Candidates: 9 crystals of space group Cm that contain nitrogen. The band gap of each is calculated in turn with PBE in VASP 6.6.1 until one reaches 2.018 eV within 0.100 eV. For each candidate, mean nearest-neighbour distance is already available from earlier calculations:

```
candidate   mean nearest-neighbour distance (Å)
AlGa7N8                                    1.95
NaLiSi4N6                                  1.81
W5Mo3N8                                    2.16
SiGeSN2                                    1.85
Ga2B3As2N3                                 1.75
Nb3W3C2N4                                  2.18
Ta2NbN3                                    2.23
W3Mo5N8                                    2.17
YAl3P2N2                                   2.08
```

Earlier results for crystals of space group Cm that contain nitrogen show that a larger mean nearest-neighbour distance mostly goes with a smaller band gap. This guides the choice among crystals of space group Cm that contain nitrogen.

First run: SiGeSN2, giving 2.874 eV.

To bring the value down, a crystal with a larger mean nearest-neighbour distance is taken: AlGa7N8, at 1.95 Å. Its result is 1.985 eV.

This crystal is the one sought. The search is complete.